This search looked for the share of Se replaced by Te that brought the density of states near the Fermi level of GeSnSe4 (single layer) to 0.46 states/eV per atom, within 0.02 states/eV per atom, using PBE calculations in SIESTA 5.4.2. The calculations could be set up only at the following settings: 25, 50, 75 and 100 %.

The first calculation was done at 25 % and gave 0.35 states/eV per atom. Starting from an extreme setting gave a value that was too low. With every remaining setting on one side, 75 % was tried next, and the result was 0.64 states/eV per atom. A linear estimate from the last two runs put the target at about 44 %, so the next run was at 50 %, the closest setting available. It gave 0.46 states/eV per atom. Since this lay within the tolerance, the search was complete.

All runs described above are listed below in the order in which they were carried out.

| share replaced (%) | DOS within 0.4 eV of the Fermi level (states/eV per atom) |
|---|---|
| 25 | 0.35 |
| 75 | 0.64 |
| 50 | 0.46 |